Which of 17 crystals that contain boron has a mean nearest-neighbour distance of 2.219 Å, within 0.030 Å? Candidates are calculated one at a time, using PET-OMAD-S in UPET.

For every candidate, the mean atomic mass is already known:

```
candidate  structure  mean atomic mass (u)
Ga3BAs4          R3m                    65
AlB2N3         P-4m2                    15
B3Bi3N8          P-6                    55
Cd2B2O5          P-1                    36
GaBSb2          P3m1                    81
AlBSb2          P3m1                    70
InBPN            R3m                    43
Al3B3P2N4         Cm                    19
B2SbP          P-4m2                    44
AuBS2          I-42d                    68
LaLuIr6B4     P6/mmm                   126
B5Sb4As          R3m                    62
In2BP3          Imm2                    56
B2SbN            R3m                    39
In4BSb4As        R3m                   103
Ga2BSb3         P3m1                    86
B6AsP5            Cm                    25
```

Earlier results for crystals that contain boron show a trend. Those with a higher mean atomic mass mostly have a larger mean nearest-neighbour distance. This guides the choice.

Candidate one is B3Bi3N8. Result: 1.733 Å.

The result falls short of the target. So the search moves to a higher mean atomic mass, picking In4BSb4As (103 u). The result is 2.604 Å.

Fitting a straight line to the last two points gives a mean atomic mass of about 82 u. GaBSb2, at 81 u, is the nearest match left. It yields 2.376 Å.

The linear estimate calls for a mean atomic mass near 66 u. The closest remaining candidate is Ga3BAs4, with 65 u. The result is 2.302 Å.

The value lies above the target. A candidate with a lower mean atomic mass is needed. In2BP3, at 56 u, gives 2.174 Å.

A straight line through the last two results points to a mean atomic mass of roughly 59 u. Among those left, B5Sb4As is nearest with 62 u. Its result is 2.198 Å.

The result matches 2.219 Å. This crystal is the answer.